The question is which of 9 films with (11-20) faces has an ionisation energy of 5.58 eV, within 0.08 eV. I answer it by calculating the candidates one after another with r2SCAN+SOC in the unnamed plane-wave code. All structures were relaxed beforehand with r2SCAN, and I kept them fixed for the calculations reported here.

Here are the known values of the band gap for the candidates, taken from earlier calculations.

| candidate | crystal structure | film | band gap (eV) |
|---|---|---|---|
| HgGeS(11-20) | P3m1 | 10.7 Å | 1.17 |
| SrCuAs(11-20) | P6_3/mmc | 8.4 Å | 0.78 |
| Ge3Sn(11-20) | P3m1 | 8.3 Å, H-capped | 1.33 |
| CuSiAsS(11-20) | R3m | 7.5 Å | 0.64 |
| CuGeAsSe(11-20) | R3m | 7.9 Å | 0.37 |
| Sr2Au2AsP(11-20) | P-6m2 | 8.8 Å | 0.68 |
| InCdSbS(11-20) | R3m | 4.4 Å | 2.23 |
| InP(11-20) | wurtzite | 10.4 Å | 1.65 |
| BaHfAs2(11-20) | R-3m | 8.0 Å | 0.54 |

Earlier results for films with (11-20) faces indicate that the ionisation energy tends to be higher when the band gap is larger, so I chose candidates with this in mind.

The first calculation, for CuGeAsSe(11-20), gives 5.13 eV. The value is too low. So the next pick is Sr2Au2AsP(11-20), whose band gap is larger, at 0.68 eV. It gives 3.77 eV. The result for Sr2Au2AsP(11-20) moved away from the target, against the rule of thumb, so the band gap is not all that counts. I continue the search. Since the result is too low, I moved to InCdSbS(11-20), whose band gap is larger at 2.23 eV. The result is 5.53 eV. With this result, I have found the crystal I was looking for, after three runs.